Which of 13 crystals of three elements has a maximum zone-centre phonon frequency without LO shift of 112.69 cm⁻¹, within 20.00 cm⁻¹? The maximum zone-centre phonon frequency without LO shift is calculated with SevenNet-l3i5 in SevenNet, one candidate at a time. For each candidate, the mean nearest-neighbour distance comes from earlier calculations. They are listed below.

| candidate | structure | mean nearest-neighbour distance (Å) |
|---|---|---|
| TiAl3O6 | R3 | 1.90 |
| Fe6CoPt | P4/mmm | 2.49 |
| In2AsP | P-4m2 | 2.62 |
| Y6Al2O | Fm-3m | 2.58 |
| Cd6TeS5 | P3m1 | 2.59 |
| Co5NiRu | Cm | 2.46 |
| HfVF6 | Fm-3m | 2.02 |
| CuRhP | P-62m | 2.29 |
| Cs2Pb3Bi | R-3m | 3.65 |
| Ho2ZnPd | P4/mmm | 3.05 |
| Al4CuAg | P4/mmm | 2.54 |
| TaIn2Ni | I4/mmm | 2.87 |
| Cu9Ag3Sn4 | Pm | 2.67 |

The choice of candidates draws on a trend seen in crystals of three elements. There, a larger mean nearest-neighbour distance mostly goes with a lower maximum zone-centre phonon frequency without LO shift.

Starting with Y6Al2O, we get 302.73 cm⁻¹. This is above the target. A candidate with a larger mean nearest-neighbour distance should help, and Ho2ZnPd has one, at 3.05 Å. Its result is 124.37 cm⁻¹. The result falls within the tolerance. This is the crystal the search set out to find.